Screening crystals of space group Imm2 for a crystal with a given estimated Vickers hardness

The question here is which of 13 crystals of space group Imm2 has an estimated Vickers hardness of 12 GPa, within 1 GPa. The estimated Vickers hardness is calculated with PET-OMat-S in UPET 0.3.1, one candidate at a time. We begin from the volume per atom of each candidate, known from earlier calculations and shown in the table below.

```json
[
  {"candidate": "Si3C", "volume per atom (Å³)": 15.145},
  {"candidate": "Ga4InSb2As3", "volume per atom (Å³)": 27.410},
  {"candidate": "Al3AsPN", "volume per atom (Å³)": 17.446},
  {"candidate": "AlGaInSb3", "volume per atom (Å³)": 32.178},
  {"candidate": "AlGa2Sb2As", "volume per atom (Å³)": 27.768},
  {"candidate": "AlIn4P5", "volume per atom (Å³)": 25.159},
  {"candidate": "Ga5As4N", "volume per atom (Å³)": 20.886},
  {"candidate": "Al2InAsP2", "volume per atom (Å³)": 23.370},
  {"candidate": "SiGe4Sn", "volume per atom (Å³)": 25.248},
  {"candidate": "AlGa4AsP4", "volume per atom (Å³)": 21.400},
  {"candidate": "Si2Ge3Sn", "volume per atom (Å³)": 24.491},
  {"candidate": "Ga2InN3", "volume per atom (Å³)": 13.076},
  {"candidate": "Al3Sb2P", "volume per atom (Å³)": 26.679}
]
```

Earlier results help here. Among crystals of space group Imm2, those whose volume per atom is larger mostly have an estimated Vickers hardness that is lower, and this guides the choice. A first calculation for AlGa4AsP4 yields an estimated Vickers hardness of 7 GPa. The value lies below the target, so the next candidate should have a smaller volume per atom. We choose Ga2InN3 (13.076 Å³) and obtain 13 GPa. It matches the target of 12 GPa, and the search stops with this crystal.